Matching a required elastic constant C44 within a set of crystals of space group I4/mmm that contain nitrogen

Which of 14 crystals of space group I4/mmm that contain nitrogen has an elastic constant C44 of 105.78 GPa, within 4.00 GPa? Candidates were calculated one at a time using MACE-MPA-0 in MACE 0.3.16. The formation energy of each candidate was already known from earlier calculations and is listed below.

| candidate | formation energy (eV/atom) |
|---|---|
| Zr2VN3 | -1.45 |
| Ti2NbN3 | -1.51 |
| Zr4NbN5 | -1.59 |
| Sc2Ga2As3N | -0.62 |
| W2MoN3 | -0.14 |
| Sc3Al2N5 | -1.58 |
| Hf2MoN3 | -1.32 |
| TiNb2N3 | -1.24 |
| Hf2VN3 | -1.56 |
| Y2Sc3N5 | -1.81 |
| Zr2Hf3N5 | -1.79 |
| Zr3CN2 | -1.52 |
| Nb2MoCN2 | -0.60 |
| Sc2Al2As3N | -0.79 |

The choice was guided by earlier results for crystals of space group I4/mmm that contain nitrogen, among which a higher formation energy mostly went with a lower elastic constant C44. Y2Sc3N5 was calculated first. Its elastic constant C44 came out at 149.39 GPa. Too high. The next candidate, TiNb2N3, had a higher formation energy (-1.24 eV/atom) and gave 74.95 GPa. Since the value fell short of the target, Zr4NbN5 was chosen for its lower formation energy of -1.59 eV/atom. The result was 80.94 GPa. To bring the value up, a lower formation energy was needed. Zr2Hf3N5, at -1.79 eV/atom, was calculated and returned 103.40 GPa. This crystal fulfilled the target, 105.78 GPa, and the search ended after four runs.